Finding the biaxial strain in the (0001) plane at which KSbN2O8 (R-3) reaches a target minimum direct gap

Here is how I found the biaxial strain in the (0001) plane at which KSbN2O8 (R-3) has a minimum direct gap of 2.286 eV, to within 0.020 eV. All runs were done with PBE in Quantum ESPRESSO. I should add that I can only run the calculations at -3, -1.5, 0, +1.5 and +3 % and at nothing in between.

At 0 %, the first calculation came out at 2.252 eV. It was too low, and without a second point I had no idea which way to go, so I ran -1.5 % as well, giving 2.339 eV. No setting reached the target in the end. -1.5 % and 0 % are neighbours among the available settings, and 2.286 eV lies between their results, yet neither result falls within the tolerance. The closer of the two is 0 %, with 2.252 eV, and a straight line between them reaches the target at about -0.6 %.